**Matching a required minimum direct gap among crystals that contain molybdenum**

Calculations with LDA in GPAW, made for one candidate at a time, are to find which of 13 crystals that contain molybdenum has a minimum direct gap of 1.092 eV, within 0.020 eV. Before these calculations, the structures were relaxed with PBE+D3(BJ). The mean atomic mass of each candidate is already known and is listed below.

```
candidate   structure  mean atomic mass (u)
Mo4Se7S            Cm                    81
Mo4Te2Se5S         Pm                    89
W2Mo2TeS7        P3m1                    76
WMo3S8             Cm                    61
Mo2Te2SeS        P3m1                    93
WMo3SeS7         P3m1                    65
WMoSe4             Cc                    99
WMoTe2Se2        P3m1                   115
Mo4Se5S3           Pm                    73
Mo2TeSe3       Pmn2_1                    93
W2MoS6             Cm                    73
WMoSe4             Pm                    99
WMoSeS3            Pm                    76
```

Earlier results for crystals that contain molybdenum show that those with a higher mean atomic mass mostly have a smaller minimum direct gap. This relation guides the choice among the candidates.

The first candidate is WMoSeS3, whose minimum direct gap comes out as 1.497 eV. Too high a result calls for a higher mean atomic mass. The choice falls on WMoSe4 (Cc), whose mean atomic mass is 99 u, and it gives 0.943 eV. To raise the value, a crystal with a lower mean atomic mass is needed. Mo4Te2Se5S, with 89 u, gives 0.972 eV. The result is too low. The next candidate therefore has a lower mean atomic mass: Mo4Se7S, at 81 u, which gives 1.101 eV. This crystal is therefore the one sought, and the search ends.